Of 9 crystals of space group R-3m, which reaches a band gap of 2.989 eV, within 0.100 eV? Calculations with PBEsol+U in VASP answer this, one candidate at a time. Structures were relaxed beforehand with PBE.

Each candidate is listed with its known mean atomic mass:

<table>
<tr><th>candidate</th><th>mean atomic mass (u)</th></tr>
<tr><td>MgZn3S4</td><td>43.6</td></tr>
<tr><td>Sc3GaCu2O8</td><td>32.8</td></tr>
<tr><td>Mg3Zn2O5</td><td>28.4</td></tr>
<tr><td>Zn2Sn3O5</td><td>56.7</td></tr>
<tr><td>CoPdO2</td><td>49.3</td></tr>
<tr><td>MgZn3O4</td><td>35.6</td></tr>
<tr><td>VO</td><td>33.5</td></tr>
<tr><td>MgZn3Se4</td><td>67.0</td></tr>
<tr><td>LaCuO2</td><td>58.6</td></tr>
</table>

For crystals of space group R-3m, earlier results link a higher mean atomic mass to a smaller band gap in most cases. The choice follows this rule.

For VO, the first candidate, the band gap is 2.501 eV. The result lies below the target, so Mg3Zn2O5 is tried next, as its mean atomic mass is lower (28.4 u). It gives 3.018 eV. This meets the target within the tolerance, so the search ends here with this crystal.